This memo describes a search among 16 tin vacancies for one with a defect formation energy of 2.649 eV, within 0.400 eV. Candidates are calculated one by one with PBE in VASP. Values of the outward shift of the neighbours from earlier calculations are available for all candidates and are tabulated below.

```json
[
  {"candidate": "Si2SnC3", "crystal structure": "P3m1", "defect": "Sn vacancy, cell of 23 atoms", "mean outward shift of neighbours (Å)": 0.04},
  {"candidate": "Zn2GeSnO6", "crystal structure": "R3", "defect": "Sn vacancy, cell of 39 atoms", "mean outward shift of neighbours (Å)": 0.14},
  {"candidate": "Sn", "crystal structure": "diamond", "defect": "Sn vacancy, cell of 31 atoms", "mean outward shift of neighbours (Å)": -0.60},
  {"candidate": "SiGe2Sn", "crystal structure": "R3m", "defect": "Sn vacancy, cell of 27 atoms", "mean outward shift of neighbours (Å)": -0.48},
  {"candidate": "Sn3N4", "crystal structure": "Fd-3m", "defect": "Sn vacancy (4-fold site), cell of 27 atoms", "mean outward shift of neighbours (Å)": 0.15},
  {"candidate": "SiSn3O8", "crystal structure": "C2/m", "defect": "Sn vacancy (site 2 of 2), cell of 35 atoms", "mean outward shift of neighbours (Å)": 0.12},
  {"candidate": "GeSn", "crystal structure": "zinc blende", "defect": "Sn vacancy, cell of 31 atoms", "mean outward shift of neighbours (Å)": -0.51},
  {"candidate": "Cu2AuSn", "crystal structure": "Amm2", "defect": "Sn vacancy (site 2 of 2), cell of 31 atoms", "mean outward shift of neighbours (Å)": -0.26},
  {"candidate": "ZnCdSn2O6", "crystal structure": "R3", "defect": "Sn vacancy (site 2 of 2), cell of 39 atoms", "mean outward shift of neighbours (Å)": 0.30},
  {"candidate": "SiGe4Sn3", "crystal structure": "P3m1", "defect": "Sn vacancy (site 1 of 3), cell of 31 atoms", "mean outward shift of neighbours (Å)": -0.33},
  {"candidate": "SnPb", "crystal structure": "zinc blende", "defect": "Sn vacancy, cell of 31 atoms", "mean outward shift of neighbours (Å)": -0.61},
  {"candidate": "TaSiSnC", "crystal structure": "Pmm2", "defect": "Sn vacancy, cell of 31 atoms", "mean outward shift of neighbours (Å)": -0.50},
  {"candidate": "Si4Sn", "crystal structure": "Cm", "defect": "Sn vacancy (site 1 of 2), cell of 29 atoms", "mean outward shift of neighbours (Å)": -0.37},
  {"candidate": "Nb6InSn", "crystal structure": "Pm-3", "defect": "Sn vacancy, cell of 31 atoms", "mean outward shift of neighbours (Å)": -0.05},
  {"candidate": "Si4GeSn2C5", "crystal structure": "Pm", "defect": "Sn vacancy (site 2 of 2), cell of 23 atoms", "mean outward shift of neighbours (Å)": 0.26},
  {"candidate": "Ti2SnC", "crystal structure": "P6_3/mmc", "defect": "Sn vacancy, cell of 31 atoms", "mean outward shift of neighbours (Å)": 0.00}
]
```

Among tin vacancies, a larger outward shift of the neighbours has in earlier results mostly gone with a higher defect formation energy. The choice of candidates is guided accordingly.

1. For the Sn vacancy in Zn2GeSnO6, the first candidate, the calculated defect formation energy is 8.702 eV.
2. To lower the result, the next crystal has a smaller outward shift of the neighbours: the Sn vacancy in TaSiSnC, at -0.50 Å. Its calculation gives -0.022 eV.
3. A straight line through the last two results puts the target at an outward shift of the neighbours of about -0.30 Å. Of the remaining candidates, the Sn vacancy in SiGe4Sn3 comes nearest (-0.33 Å), and it gives 2.288 eV.

This is the crystal in question, and no further candidates are examined.